# Crystals that contain phosphorus screened for shear modulus

The question is which of 9 crystals that contain phosphorus has a shear modulus of 17 GPa, within 1 GPa. I calculated the shear modulus for one candidate at a time, with PET-OMAD-S in UPET.

Earlier calculations give the formation energy of each candidate. Here they are:

```json
[
  {"candidate": "Ta2AsP", "structure": "Pc", "formation energy (eV/atom)": -0.7967},
  {"candidate": "AlIn4BP6", "structure": "P3m1", "formation energy (eV/atom)": -0.0694},
  {"candidate": "Ag6AsPTe8", "structure": "Pm", "formation energy (eV/atom)": 0.0824},
  {"candidate": "Al5InP3N3", "structure": "P3m1", "formation energy (eV/atom)": -0.5269},
  {"candidate": "CuSiP2", "structure": "I-42d", "formation energy (eV/atom)": -0.1462},
  {"candidate": "CdRuBiP", "structure": "R3m", "formation energy (eV/atom)": 0.0183},
  {"candidate": "Al2AsP", "structure": "P2_1/m", "formation energy (eV/atom)": -0.2283},
  {"candidate": "AlIn2AsP2", "structure": "Cm", "formation energy (eV/atom)": -0.2918},
  {"candidate": "Ga2AsP", "structure": "Pmn2_1", "formation energy (eV/atom)": -0.3466}
]
```

I went by a trend seen in earlier results for crystals that contain phosphorus. Those with a higher formation energy mostly have a lower shear modulus. The search began with Ga2AsP. That gives 40 GPa. The result is above the target. I moved to a crystal with a higher formation energy, CuSiP2 with -0.1462 eV/atom. It comes out at 17 GPa. With 17 GPa, CuSiP2 is within the tolerance. The search ended after two runs.